**A search over point defects in crystals that contain selenium for a target change in volume per atom**

Take 14 point defects in crystals that contain selenium. We look for a change in volume per atom of 2.76 %, with a tolerance of 0.20 %. We calculate one crystal after another with PBE+D3(BJ) in VASP.

Earlier calculations already give the distance to the site's neighbours for each candidate. The table shows them.

| candidate | crystal structure | defect | mean distance to neighbours (Å) |
|---|---|---|---|
| ZrSe2 | CdI2 type | Te-doped, cell of 27 atoms | 2.88 |
| TaSe2 | CdI2 type | 25% P, −2.25% biaxial strain in the (0001) plane | 2.47 |
| SbSeI | Pnma | 25% Pb | 3.12 |
| PtSeS | P-3m1 | Br-doped, cell of 24 atoms | 2.63 |
| W3MoSe4S4 | P-6m2 | As-doped, cell of 36 atoms | 2.54 |
| ZrTiSe4 | P2/m | 25% Bi, −1.5% biaxial strain in the (100) plane | 3.00 |
| WMoSe4 | P-3m1 | 16.7% Sb | 2.72 |
| Ga2In2TeSe3 | P3m1 | As-doped, cell of 32 atoms | 2.60 |
| NbWSeS3 | P3m1 | 25% As | 2.56 |
| PtSe2 | CdI2 type | Sn-doped, +2.4% biaxial strain in the (0001) plane, cell of 27 atoms | 2.70 |
| TaWSeS3 | P3m1 | V-doped, cell of 24 atoms | 2.39 |
| Sb2Se3 | Pnma | Cl-doped, cell of 40 atoms | 2.91 |
| TiMoSeS3 | P3m1 | Bi-doped, cell of 24 atoms | 2.74 |
| W4Te3Se5 | P3m1 | 20% I | 2.84 |

Among point defects in crystals that contain selenium, earlier results link the two properties. A larger distance to the site's neighbours mostly comes with a larger change in volume per atom. That guides the next choice.

The search begins with TaSe2 with 25% P. Its change in volume per atom is -4.12 %. Too low. We move to ZrTiSe4 with 25% Bi, whose distance to the site's neighbours is larger at 3.00 Å. That gives 7.31 %. Above target. We go to Br-doped PtSeS, with its smaller distance to the site's neighbours of 2.63 Å, and get 2.70 %. This is close enough to 2.76 %. So this crystal is the one we wanted.